Sought: which of 11 crystals of three elements has a band gap of 2.13 eV, within 0.20 eV. The band gap is calculated with PBE+D4 in CP2K 2026.2, one candidate at a time. Relaxation of the structures was done earlier, with PBE, a different method.

Listed below is the mean atomic mass of each candidate, known beforehand.

```
candidate  structure  mean atomic mass (u)
Al2InSb3        P3m1                 89.01
ZnSiBi2          R3m                127.86
Ag2HN            R3m                 57.69
Li2Se3C         C2/m                 43.80
SrMgF4        P4/mmm                 31.32
AgHF2           R-3m                 36.72
AlGa5N6           R3                 38.30
CaCO3           Pnma                 20.02
GaIn2N3         P3m1                 56.90
Cs2Ba3Sr3        R3m                117.58
Ga5As2P3       I-4m2                 59.14
```

Among crystals of three elements, a higher mean atomic mass has mostly gone with a smaller band gap in earlier results. The choice is guided by this. The search starts with CaCO3, for which a band gap of 4.71 eV is obtained. To bring the result down, Ag2HN is calculated next, with a higher mean atomic mass of 57.69 u. It gives 0.00 eV. A linear estimate from the last two results places the target near a mean atomic mass of 40.65 u. The closest remaining candidate, AlGa5N6 at 38.30 u, gives 2.09 eV. The target of 2.13 eV is met by this crystal. The search is complete after three runs.